Finding the strain along [110] under uniaxial stress at which BaSrHf2O6 (P4/mmm) reaches a target density

To find the strain along [110] under uniaxial stress that brings the density of BaSrHf2O6 (P4/mmm) to 7.977 g/cm³ (tolerance 0.010 g/cm³), we ran a series of PBEsol calculations in VASP. Within this study, runs can be made at -2.4, -1.2, 0, +1.2 and +2.4 % and at no other setting.

Starting from 0 %, we obtain 8.018 g/cm³.

At this stage the result was too high. It is known that stretching a crystal usually lowers its density, so +1.2 % was chosen next, giving 7.977 g/cm³. Since this result is within the tolerance, no further runs were needed. In total, the search took two runs.